Which of 14 crystals that contain tin has a minimum direct gap of 1.872 eV, within 0.100 eV? Candidates are calculated one by one, using PBE in PySCF 2.15.1. The geometries used here are those obtained from an earlier relaxation with PBEsol. The following table gives the known mean atomic mass for every candidate.

| candidate | structure | mean atomic mass (u) |
|---|---|---|
| Ba2TiSnO6 | Amm2 | 53.7 |
| Sn3N4 | Fd-3m | 58.9 |
| SrCaTiSnO6 | Pmmm | 39.0 |
| K2SnCl6 | Fm-3m | 45.5 |
| BaSnO3 | cubic perovskite | 60.8 |
| SnO2 | P3_221 | 50.2 |
| SnS2 | I-42d | 60.9 |
| Ti2SnO6 | C222 | 34.5 |
| BaSrHfSnO6 | F-43m | 61.8 |
| Ca2TiSnO6 | Pmm2 | 34.3 |
| Cs2SnPbCl6 | P4/mmm | 80.4 |
| Ba2TiSnO6 | Pmm2 | 53.7 |
| Ge2SnTe3 | Cm | 107.8 |
| Ca2ZrSnO6 | Fm-3m | 38.6 |

For crystals that contain tin, previous results indicate that the minimum direct gap is mostly smaller where the mean atomic mass is higher. The choice of the next candidate follows this trend. Starting with K2SnCl6, the minimum direct gap comes out at 2.317 eV. Being too high, this points towards a higher mean atomic mass. The candidate Ba2TiSnO6 (Amm2), with a mean atomic mass of 53.7 u, gives 2.529 eV. Ba2TiSnO6 (Amm2) departs from the rule of thumb, its result lying further from the target, so the mean atomic mass alone is an imperfect guide. Since the value is too high, the search moves to a higher mean atomic mass and takes SnS2 (60.9 u), which yields 1.920 eV. That matches the target of 1.872 eV, so this is the crystal being looked for.